## Search among films with (10-11) faces that contain tellurium for a target surface energy

To find which of 9 films with (10-11) faces that contain tellurium has a surface energy of 0.34 J/m² within 0.01 J/m², I calculated the candidates one by one with PBEsol in the unnamed plane-wave code. From earlier calculations, I have the following values of mean nearest-neighbour distance for the candidates.

<table>
<tr><th>candidate</th><th>crystal structure</th><th>film</th><th>mean nearest-neighbour distance (Å)</th></tr>
<tr><td>GeSb2Te4(10-11)</td><td>R-3m</td><td>7.3 Å</td><td>2.82</td></tr>
<tr><td>Sc6TeO12(10-11)</td><td>R-3</td><td>11.8 Å</td><td>1.96</td></tr>
<tr><td>Ag4Te3(10-11)</td><td>R-3m</td><td>3.6 Å</td><td>2.63</td></tr>
<tr><td>In4Te3(10-11)</td><td>R-3m</td><td>7.4 Å</td><td>2.97</td></tr>
<tr><td>SnSb2Te2S2(10-11)</td><td>R-3m</td><td>3.5 Å</td><td>2.66</td></tr>
<tr><td>GeSb2Te2Se2(10-11)</td><td>R-3m</td><td>11.0 Å</td><td>2.71</td></tr>
<tr><td>Te(10-11)</td><td>P3_121</td><td>9.6 Å</td><td>2.89</td></tr>
<tr><td>Ag6TeO6(10-11)</td><td>R-3</td><td>10.0 Å</td><td>2.06</td></tr>
<tr><td>GeBi2Te2Se2(10-11)</td><td>R-3m</td><td>10.7 Å</td><td>2.76</td></tr>
</table>

Among films with (10-11) faces that contain tellurium, a larger mean nearest-neighbour distance has mostly gone with a lower surface energy in earlier results, and I chose candidates accordingly.

The surface energy of Te(10-11), the first candidate, is 0.24 J/m².

Because this is too low, I picked GeSb2Te4(10-11) next, with a smaller mean nearest-neighbour distance (2.82 Å). The calculation yields 0.34 J/m².

That is within the tolerance of the target, and I stopped the search at this crystal.